Which of 11 crystals that contain lanthanum has a maximum zone-centre phonon frequency without LO shift of 388.6 cm⁻¹, within 20.0 cm⁻¹? The maximum zone-centre phonon frequency without LO shift is calculated with PBE in CP2K 2026.2, one candidate at a time. Earlier calculations give the mean nearest-neighbour distance for each candidate. The values are listed below.

```
candidate,structure,mean nearest-neighbour distance (Å)
La2YGaO6,R-3,2.13
LaLuO3,P3m1,2.29
La2LuAlO6,Cm,2.09
La3InN,Pm-3m,2.80
KLaSn2O6,Fm-3m,2.23
CsLaCl4,R-3m,2.98
LaIn2N3,P-3m1,2.45
LaAl2,cubic Laves,3.06
KLaCl4,R-3m,2.94
La2Si2O7,Fd-3m,1.98
LaCu2Si2,I4/mmm,2.59
```

We rely on a trend seen in crystals that contain lanthanum. There, the maximum zone-centre phonon frequency without LO shift is mostly lower when the mean nearest-neighbour distance is larger. The trend applies only to crystals that contain lanthanum. We start with CsLaCl4, which gives 239.2 cm⁻¹. Since the result is too low, the next choice is La3InN, with a smaller mean nearest-neighbour distance of 2.80 Å. The calculation gives 303.9 cm⁻¹. A straight line through the two latest results hits the target at a mean nearest-neighbour distance of roughly 2.56 Å. The best match left is LaCu2Si2 with 2.59 Å. Its value is 365.7 cm⁻¹. The last two results, joined by a straight line, suggest a mean nearest-neighbour distance of about 2.51 Å. Next is LaIn2N3, whose mean nearest-neighbour distance of 2.45 Å comes nearest. It gives 506.1 cm⁻¹. The range from 2.45 Å to 2.59 Å is where the wanted mean nearest-neighbour distance should lie. That range follows from the results so far and the rule that guided the search. It contains no untried candidate. The closest result was 365.7 cm⁻¹, for LaCu2Si2. The search ends here without a match.